### Search for a target formation energy among crystals of space group R3c

We looked for a formation energy of -0.9051 eV/atom, within 0.0700 eV/atom, among 10 crystals of space group R3c. One candidate at a time was calculated with HSE06 in the unnamed plane-wave code.

The table below lists the mean nearest-neighbour distance of each candidate, taken from earlier calculations.

| candidate | mean nearest-neighbour distance (Å) |
|---|---|
| LiTaSe3 | 2.4710 |
| YInO3 | 2.1499 |
| LiNbSe3 | 2.4552 |
| ZnSnO3 | 2.0056 |
| TiZnO3 | 1.8836 |
| LiNbO3 | 1.9055 |
| MgTiO3 | 1.8823 |
| CdSnO3 | 2.0775 |
| InBiO3 | 2.1342 |
| NaTaO3 | 2.0316 |

In earlier results for crystals of space group R3c, crystals whose mean nearest-neighbour distance is larger mostly have a higher formation energy. We rely on this trend when selecting candidates.

For the first candidate, ZnSnO3, the formation energy came out as -1.5849 eV/atom.

The last result fell short of the target. We therefore moved to a larger mean nearest-neighbour distance and calculated YInO3 (2.1499 Å), obtaining -2.6391 eV/atom.

Contrary to the rule of thumb, YInO3 moved the result away from the target. Factors other than the mean nearest-neighbour distance must also play a part. To raise the result, the next candidate needed a larger mean nearest-neighbour distance. LiTaSe3, with 2.4710 Å, gave -0.8776 eV/atom.

It is therefore the crystal that was looked for. The search required three runs.